I want to know at what biaxial strain in the (100) plane the in-plane stress of NbAs (I4_1md) comes to −4.49 GPa, within 0.60 GPa, and I determine this from r2SCAN calculations run in the unnamed code. Runs are available only at -2.4, -1.2, +1.2 and +2.4 %.

Starting point: −2.4 %, with a result of −6.39 GPa. The value so far is too low. Since more stretching needs more tensile stress, I moved to −1.2 %, which gave −3.30 GPa. I found no setting that works. −2.4 % and −1.2 % are adjacent settings whose results bracket −4.49 GPa, yet both miss it by more than the tolerance. The nearer one is −1.2 %, at −3.30 GPa. Linear interpolation puts the target at roughly −1.7 %.